**Target band gap of SnSiO4 (P2_1) by varying the pressure**

We searched for the pressure that brings the band gap of SnSiO4 (P2_1) to 3.901 eV within 0.060 eV, using mBJ in VASP. Relaxation of the structures was done earlier with PBE. The possible settings are 0, 1.5, 3, 4.5 and 6 GPa, and no others.

A first calculation at 0 GPa yields 4.532 eV. With the first run at an extreme setting and its value too high, the search can only continue to one side. 3 GPa gives 4.114 eV. From a straight line through the last two runs, the estimate is 4.5 GPa. The run at 4.5 GPa, nearest to it, gives 4.079 eV. Continuing in the same direction to 6 GPa gives 3.760 eV, since the last step was not enough. The search ends without a match. The target, 3.901 eV, lies between the results for the neighbouring settings 4.5 GPa and 6 GPa, yet both miss it by more than the tolerance. 6 GPa comes closest, at 3.760 eV. Linear interpolation puts the target near 5.3 GPa.